## Finding the biaxial strain in the (111) plane at which HgSe (zinc blende) reaches a set minimum optical phonon frequency

Sought is the biaxial strain in the (111) plane that brings the minimum optical phonon frequency of HgSe (zinc blende) to 220.2 cm⁻¹, to within 0.6 cm⁻¹, as calculated with Stillinger-Weber in LAMMPS 22 Jul 2025. The setting must be one of -2.4, -1.2, +1.2 and +2.4 %, as no other runs are possible.

A first calculation at +1.2 % yields 212.5 cm⁻¹. That is too low, and one run alone does not show which way to go, so a second run is made at -1.2 %. It gives 218.4 cm⁻¹. From the last two runs, a linear estimate gives about -1.9 %. Of the settings available, -2.4 % is nearest: 220.1 cm⁻¹. This is within the tolerance, so the search ends here.

All runs described above are listed below in the order in which they were made.

| strain (%) | min. optical phonon at Γ (cm⁻¹) |
|---|---|
| 1.2 | 212.5 |
| -1.2 | 218.4 |
| -2.4 | 220.1 |